# Selecting a crystal from crystals that contain aluminium by its band gap

The question is which of 14 crystals that contain aluminium has a band gap within 0.100 eV of 2.338 eV. Calculations with HSE06@PBE in GPAW are made for one candidate after another. Before these calculations, all structures were relaxed with PBE. For all candidates, the mean atomic mass is known in advance. It is listed in the following table.

| candidate | mean atomic mass (u) |
|---|---|
| Al5SbAsP3 (P1) | 42.5 |
| AlGaInN3 (Imm2) | 42.3 |
| La3YAl4O12 (Im-3m) | 40.3 |
| AlAgO2 (R3m) | 41.7 |
| AlInAsP (Pmm2) | 61.9 |
| AlB2N3 (Imm2) | 15.1 |
| LaAl2BiO6 (P-3m1) | 49.8 |
| Al6Sb3As2P (Cm) | 59.0 |
| AlGa3Sb2P2 (Fmm2) | 67.7 |
| Ca2NbAlO6 (P4/mmm) | 29.6 |
| BaZrAl2S6 (I-42m) | 47.5 |
| Al3As2P (P3m1) | 43.6 |
| Al3GaP4 (P6_3mc) | 34.3 |
| YAl3N4 (P3m1) | 28.2 |

The choice of candidates rests on earlier results for crystals that contain aluminium. In these, the band gap is mostly smaller where the mean atomic mass is higher. The first candidate is AlB2N3. Its band gap comes out as 4.442 eV. Since the result lies above the target, a crystal with a higher mean atomic mass is taken next: AlAgO2, at 41.7 u, which gives 2.336 eV. This value is within the tolerance. The search thus ends after two runs with this crystal.